Locating the biaxial strain in the (100) plane at which HfPtS4 (P2/m) reaches a set band gap

We search for the biaxial strain in the (100) plane that brings the band gap of HfPtS4 (P2/m) to 0.647 eV, allowing 0.008 eV, using rVV10 in Quantum ESPRESSO. All crystals entered the calculations in structures previously relaxed with PBE+D3(BJ). Only the settings 0, +0.8, +1.6 and +2.4 % can be computed, and the search is restricted to them.

The search begins at 0 %, which gives 0.683 eV.

Run one was made at the edge of the available settings. Its value was too high, which leaves settings on one side only. Setting +0.8 % comes next and gives 0.651 eV. The result is close enough to 0.647 eV, and no further runs are needed.